For BaSrHf2O6 (P4/mmm), the goal is a strain normal to the plane of 0.5 %, with a tolerance of 0.1 %. The setting to vary is the biaxial strain in the (001) plane, and each run is a PBE calculation in VASP. The available runs cover -2, -1, +1 and +2 % and nothing in between.

We start at +2 % and obtain -0.9 %. It is known that a crystal that is stretched in a plane usually gets thinner across it. With the current value too low, the search moves to -1 % and obtains 0.5 %. The value meets the target of 0.5 % within the tolerance. The search is complete after two runs.